The search looks for the pressure that brings the change in volume per atom of TiOF2 (P4/mmm) to -1.93 % within 0.10 %, using LDA calculations in VASP 6.6.1. Each run must use one of the following settings: 1.5, 3, 4.5 and 6 GPa.

A first run at 6 GPa yields -3.62 %.

The value from the first run, made at an end of the range, is too low. The settings left all lie on one side. The next run uses 4.5 GPa and yields -2.77 %.

A straight line through the last two runs reaches the target at about 3.0 GPa. The nearest available setting, 3 GPa, gives -1.88 %.

That is close enough to -1.93 %, and no further runs are made.